Target: a volume per atom of 10.41 Å³ for LaYAl2O6 (P4/mmm), to within 0.02 Å³, by varying the pressure. Calculations were done with PBE in VASP. The settings open to us are limited to 0, 2.5, 5 and 7.5 GPa.

At 2.5 GPa the result is 10.52 Å³. Because pressure lowers the volume per atom, a result that is too high calls for a move towards 5 GPa. That run gives 10.40 Å³. That is within the tolerance of the target, so the search stops here. For exactly 10.41 Å³, interpolation between the runs suggests about 4.79 GPa.